# Selection among crystals of three elements by maximum instantaneous d-shell moment

Problem: from 14 crystals of three elements, find a crystal with a maximum instantaneous d-shell moment of 2.027 μB (tolerance 0.080 μB). The maximum instantaneous d-shell moment is computed with PBEsol+DMFT in w2dynamics 1.1.5 on the bands of Quantum ESPRESSO 7.5 for one candidate at a time. Before these calculations, the structures had been relaxed with a different method, PBEsol. The calculations assume a paramagnet at 600 K. Values of maximum lasting d-shell moment, known from earlier calculations, are as follows for each candidate.

| candidate | structure | max. lasting moment of a d shell (μB) |
|---|---|---|
| LiCo2Si | Heusler | 0.10 |
| Mn5In6Co | Immm | 3.07 |
| MnFeB | P4/mbm | 0.65 |
| Ti2SiGe | Pmc2_1 | 0.06 |
| MnCo2Si | Heusler | 3.27 |
| Cr3Pt2W3 | R32 | 0.74 |
| BaNbO3 | cubic perovskite | 0.18 |
| FeCo2Si | Heusler | 2.48 |
| NdAl2Ni | Cmcm | 0.03 |
| BaMn2Si2 | I4/mmm | 2.13 |
| Mn3CdGe2 | P6/mmm | 2.43 |
| Co3Ni2Pt | I4_1/amd | 1.13 |
| FeCo2Pd | P4/mmm | 2.43 |
| PtIrMo6 | Pm-3 | 0.12 |

Earlier results for crystals of three elements show that those with a larger maximum lasting d-shell moment mostly have a larger maximum instantaneous d-shell moment. This guides the choice of candidates.

1. We start with PtIrMo6, which gives 1.770 μB.
2. This is too low, so a crystal with a larger maximum lasting d-shell moment is taken next: MnFeB, with 0.65 μB. It gives 2.028 μB.

This crystal is the one sought, and the search ends.